We look for the biaxial strain in its plane that gives Zr2P2BrCl (single layer) a film height of 7.473 Å, to within 0.010 Å. Each run is an AM05 calculation in SIESTA. For this search, the available settings are -2, -1, 0, +1 and +2 %. Values in between cannot be calculated.

We start at 0 %. The result is 7.420 Å. Too low, then. With one run, the direction is not yet clear. We try -1 % next and get 7.476 Å. Close enough. The target of 7.473 Å is reached, and the search ends after two runs. For exactly 7.473 Å, interpolation between runs gives about -0.95 %.